The question is at which pressure the lattice parameter a of ZnTe (wurtzite) reaches 4.17 Å, within 0.01 Å. Calculations with PBEsol in VASP 6.6.1 answer it. Values can be obtained at 0, 1.5, 3 and 4.5 GPa, but not in between.

A first run is made at 0 GPa. The result is 4.28 Å. The result so far is too high. Since pressure usually shortens the lattice parameters, the next setting is 3 GPa. It gives 4.20 Å. A linear estimate from the last two runs puts the target near 4.1 GPa. The closest available setting is 4.5 GPa, which gives 4.17 Å. With this, the target is reached. Three runs were needed in total.